Search over biaxial strain in the (100) plane for a target volume per atom in Ge5Sn (Imm2)

The task is to find the biaxial strain in the (100) plane at which the volume per atom of Ge5Sn (Imm2) reaches 25.724 Å³, within 0.050 Å³, using GFN1-xTB calculations in tblite 0.8.0. Runs are possible at 0, +0.8, +1.6 and +2.4 % only, so the answer has to be one of these settings.

The first run, at 0 %, gives 25.398 Å³. With the value too low, the choice of the next setting follows from the fact that stretching a crystal usually gives it more volume. It is +1.6 %, with a result of 25.882 Å³. The last two runs, joined by a straight line, point to about +1.08 %. The run is made at +0.8 %, the nearest available setting, with a result of 25.635 Å³. Between +0.8 % and +1.6 %, two neighbouring settings, the result passes through 25.724 Å³, but neither one lies within the tolerance. The nearest result is 25.635 Å³ for +0.8 %. A straight line between them would reach the target at roughly +1.09 %.